The aim is to find, among 8 crystals of three elements, one whose minimum direct gap comes to 1.4 eV, within 0.1 eV. I ran HSEsol in the unnamed plane-wave code for one candidate at a time. All structures come from an earlier relaxation with PBE, and I used them as they were.

For all candidates the mean atomic mass was known beforehand, as listed here.

```
candidate,structure,mean atomic mass (u)
Zr3HfSe8,I-42m,90.3
Ga3In2N5,R-3m,50.9
YAlO3,R32,32.8
AlGa4N5,I-4m2,37.6
La4N3F3,P2/m,65.5
CoAgO2,P6_3/mmc,49.7
Cs2SnCl6,Fm-3m,66.4
Ba3SiSe,P3m1,103.8
```

For crystals of three elements, the earlier data suggest a pattern: the mean atomic mass and the minimum direct gap mostly move in opposite directions. So when I needed a smaller minimum direct gap, I looked at candidates with a higher mean atomic mass.

The search began with YAlO3, which gave a minimum direct gap of 5.8 eV. The result was above the target, so the next run was Ba3SiSe, with its higher mean atomic mass of 103.8 u. It gave 0.8 eV. The last two results place the target at a mean atomic mass of about 95.3 u on a straight line. Nearest among the remaining crystals is Zr3HfSe8 (90.3 u), which gave 1.4 eV. Since this result is within the tolerance, I stopped here. This is the crystal the search was for.